Tuning the volume per atom of ScAl2InN4 (P2/m) by strain along [001] under uniaxial stress

My aim in this section is to find the strain along [001] under uniaxial stress at which ScAl2InN4 (P2/m) attains a volume per atom of 10.226 Å³, to within 0.007 Å³. The calculations were done with r2SCAN, using VASP 6.6.1. Calculations are available only at the following settings: 0, +0.8, +1.6 and +2.4 %.

At +0.8 %, the starting point, the result is 10.182 Å³. The value so far is too low. Since stretching a crystal usually gives it more volume, I move to +2.4 %, which gives 10.278 Å³. From the last two runs, a linear estimate puts the target at roughly +1.53 %. At +1.6 %, the nearest available setting, the result is 10.230 Å³. This meets the target of 10.226 Å³ within the tolerance, which concludes the search.